Which of 11 chlorine-doped crystals has a change in volume per atom of 3.8 %, within 0.2 %? The change in volume per atom is calculated for one candidate at a time with PBEsol in Quantum ESPRESSO 7.5. Known values of distance to the site's neighbours, from earlier calculations, are collected in the table below for all candidates.

```
candidate   crystal structure                      defect  mean distance to neighbours (Å)
LiF                  wurtzite  Cl-doped, cell of 36 atoms                            2.254
NbN                   WC type  Cl-doped, cell of 36 atoms                            2.335
ZrSO                    P2_13  Cl-doped, cell of 24 atoms                            2.908
Ti3CrN4                P4/mmm  Cl-doped, cell of 32 atoms                            2.360
SnSiO4                   Cmmm  Cl-doped, cell of 24 atoms                            2.149
RuO2                 P4_2/mnm  Cl-doped, cell of 24 atoms                            2.199
Sn3Te2Se                P-3m1  Cl-doped, cell of 24 atoms                            3.054
Zr3HfSi4S4               I4mm  Cl-doped, cell of 24 atoms                            2.725
Zr3CN2                  P-3m1  Cl-doped, cell of 24 atoms                            2.512
Y4ZnP4O                 P-43m  Cl-doped, cell of 40 atoms                            2.506
MgZnAl4O8               F-43m  Cl-doped, cell of 28 atoms                            2.378
```

Among chlorine-doped crystals, a larger distance to the site's neighbours has mostly gone with a smaller change in volume per atom in earlier results, and the search uses this as a guide.

First comes Cl-doped Ti3CrN4, whose change in volume per atom comes out as 4.2 %. The next candidate, Cl-doped MgZnAl4O8, has a larger distance to the site's neighbours (2.378 Å), as the last result was too high. It gives 6.0 %. Contrary to the rule of thumb, the result for Cl-doped MgZnAl4O8 is further from the target. The distance to the site's neighbours alone does not settle the matter, and the search proceeds. With the value above the target, Cl-doped Zr3CN2 is tried next for its larger distance to the site's neighbours of 2.512 Å. The result is 3.7 %. This is the crystal that was looked for, and the search ends here.